Tuning the band gap of PtS (P4_2/mmc) through the strain along [001] under uniaxial stress

We seek the strain along [001] under uniaxial stress at which PtS (P4_2/mmc) attains a band gap of 0.455 eV, within 0.005 eV, using PBEsol calculations in Quantum ESPRESSO 7.5. Calculations are, however, available only at -0.5, 0, +0.5 and +1 %, so the answer must be drawn from these settings alone.

At 0 %, the calculation yields 0.521 eV. To learn how the value responds, a second calculation is carried out at +1 %, the first having come out too high. It yields 0.454 eV. The target of 0.455 eV is thereby met to within the tolerance, and the search stops here.